So here's the problem: for Si5Sn3 (Pm), what share of Sn replaced by Ge gives a volume per atom of 21.156 Å³, to within 0.200 Å³? We'll work it out with r2SCAN calculations in VASP 6.6.1. The set of possible runs is limited to 0, 33.3, 66.7 and 100 %.

Starting at 0 %, the result is 25.247 Å³. So the opening run was at the edge of the range, and it gave too high a value. There is no room to go further out, which means every remaining candidate is on one side. We take 66.7 % next and get 22.386 Å³.

A linear estimate from the last two points puts the target near 95 %. So we go to 100 %, the closest available setting, and get 21.070 Å³. So the result falls within the tolerance, and the search is finished after three runs.